Which of 10 films that contain oxygen has an electron affinity of 5.610 eV, within 0.100 eV? We calculate the electron affinity for one candidate at a time, with r2SCAN+rVV10 in VASP. The structures used here had been relaxed with PBEsol.

Earlier calculations have already provided the band gap of every candidate:

| candidate | crystal structure | film | band gap (eV) |
|---|---|---|---|
| Ga2O3(100) | C2/m | 17.9 Å | 2.867 |
| Li2SnO3(100) | Cmc2_1 | 5.0 Å | 3.020 |
| MgO(110) | rock salt | 4.5 Å | 1.793 |
| BaLaHfBiO6(001) | – | 9 Å, Bi at the surface | 3.162 |
| ZrO2(100) | P4_2/nmc | 9.0 Å | 3.485 |
| Al2Ge2O7(001) | C2/c | 9.1 Å | 4.072 |
| KCaCO3F(11-20) | – | 8 Å, O at the surface | 4.560 |
| HfSO(001) | P2_13 | 11.3 Å | 2.476 |
| SrZrO3(001) | Pnma | 11.5 Å | 4.283 |
| V2SO4(010) | – | 12 Å, S at the surface | 1.296 |

Earlier results for films that contain oxygen show that those with a larger band gap mostly have a smaller electron affinity. This guides the choice.

We start with BaLaHfBiO6(001). Its electron affinity comes out as 2.331 eV.

Since the value is too low, we pick V2SO4(010), whose band gap is smaller at 1.296 eV. The result is 5.665 eV.

That matches the target of 5.610 eV, so this crystal is the one sought. The search ends after two runs.